### Screening crystals of space group P3m1 that contain phosphorus for a chosen minimum direct gap

Here 11 crystals of space group P3m1 that contain phosphorus are screened for a minimum direct gap of 1.21 eV, with a tolerance of 0.06 eV, by calculating one candidate after the other with r2SCAN in GPAW. The geometries used here come from an earlier relaxation with PBEsol. The mean atomic mass, known beforehand for all candidates, is given in the table below.

| candidate | mean atomic mass (u) |
|---|---|
| AlGa3As2P2 | 55.99 |
| In6AsP5 | 76.56 |
| AlGa2As2P | 57.87 |
| GaInP2 | 61.62 |
| Al6AsP5 | 32.64 |
| GaAlP2 | 39.66 |
| Ga3AsP2 | 57.67 |
| Ga2InAsP2 | 65.19 |
| Ga6AsP5 | 54.01 |
| Al5GaP6 | 32.54 |
| AlGa7P8 | 47.68 |

Since earlier results for crystals of space group P3m1 that contain phosphorus show that a higher mean atomic mass mostly comes with a smaller minimum direct gap, that relation is used to decide which candidate to try.

Starting with AlGa2As2P, the calculation gives 1.49 eV.

Being too high, this calls for a candidate with a mean atomic mass that is higher. Ga2InAsP2, at 65.19 u, gives 1.19 eV.

This is the one we were after, which ends the search after two runs.